### Finding the share of Au replaced by In that gives Au (bcc) the wanted mean nearest-neighbour distance

To find out at which share of Au replaced by In the mean nearest-neighbour distance of Au (bcc) equals 3.1306 Å within 0.0200 Å, a series of r2SCAN runs was made in VASP. The available runs cover 0, 25, 50, 75 and 100 %, and nothing in between or beyond.

We start at 25 %, which gives 2.8878 Å. This is too low. A single run can't tell us which way to move, so the next run is at 50 %, giving 2.9997 Å. Drawing a straight line through the last two results puts the target near 79 %. The nearest setting we can use is 75 %, with a result of 3.1332 Å. That counts as a match for the target, and the search ends here after three runs.